Among 9 crystals with the fluorite structure, we seek one whose density is 4.58 g/cm³, within 0.20 g/cm³. Calculations with PBE in the unnamed plane-wave code check the candidates one at a time. Here are the candidates with their mean atomic mass, which is already known.

<table>
<tr><th>candidate</th><th>mean atomic mass (u)</th></tr>
<tr><td>SiSn2</td><td>88.5</td></tr>
<tr><td>WF2</td><td>73.9</td></tr>
<tr><td>CuRh2</td><td>89.8</td></tr>
<tr><td>EuSe2</td><td>103.3</td></tr>
<tr><td>PtIr2</td><td>193.2</td></tr>
<tr><td>EuS2</td><td>72.0</td></tr>
<tr><td>LiSe2</td><td>55.0</td></tr>
<tr><td>EuTe2</td><td>135.7</td></tr>
<tr><td>YbSe2</td><td>110.3</td></tr>
</table>

Earlier results for crystals with the fluorite structure show a pattern. Those with a higher mean atomic mass mostly have a higher density. This guides the choice of the next candidate.

We start with PtIr2. The result is 18.20 g/cm³. Too high. LiSe2 has a lower mean atomic mass, namely 55.0 u, so it comes next. It gives 4.60 g/cm³. That matches the target of 4.58 g/cm³. The search ends here, after two runs.